Finding the share of P replaced by N that gives Al3Ga2InP6 (Cm) a chosen lattice parameter b

Calculations with SCAN, run in VASP, can tell us at which share of P replaced by N the lattice parameter b of Al3Ga2InP6 (Cm) comes to 3.9222 Å, within a tolerance of 0.0400 Å. Only the following settings can be computed: 0, 16.7, 66.7, 83.3 and 100 %.

Starting at 100 %, the calculation returns 3.1892 Å. The first run already used a setting at one end of the available range, and its result came out too low. That leaves only settings on one side to try, so the next run uses 66.7 %. It gives 3.4516 Å.

If the result changed in a straight line, the target would lie at about 7 %. The run at 0 %, the nearest available setting, gives 3.9126 Å. That result lies within the tolerance, and the search ends here, after three runs.